### A target minimum direct gap among crystals of space group Cmmm

We have 11 crystals of space group Cmmm. We want one with a minimum direct gap of 2.2 eV, give or take 0.1 eV. Each candidate is calculated in turn with PW91 in FLEUR. These calculations use structures that were relaxed with PBE.

We already know the mean atomic mass of every candidate. It is listed below:

| candidate | mean atomic mass (u) |
|---|---|
| W2MoO9 | 51 |
| LuNbO4 | 55 |
| HfSnO4 | 60 |
| La2YTaO7 | 60 |
| YNbO4 | 41 |
| Ba2I2O | 109 |
| La2LuTaO7 | 68 |
| Sr2I2O | 89 |
| SnSiO4 | 35 |
| Sc5InN6 | 35 |
| Ca2I2O | 70 |

The trend holds within crystals of space group Cmmm. Earlier results link a higher mean atomic mass to a larger minimum direct gap in most cases. So the mean atomic mass guides the choice.

1. We start with Ba2I2O. The result is 2.7 eV.
2. We are above the target. We pick a crystal with a lower mean atomic mass. That is Sr2I2O, with 89 u, and it gives 2.7 eV.
3. The result is too high. Ca2I2O has a lower mean atomic mass, namely 70 u. It comes out at 2.2 eV.

The target was 2.2 eV. This crystal meets it, so the search stops here.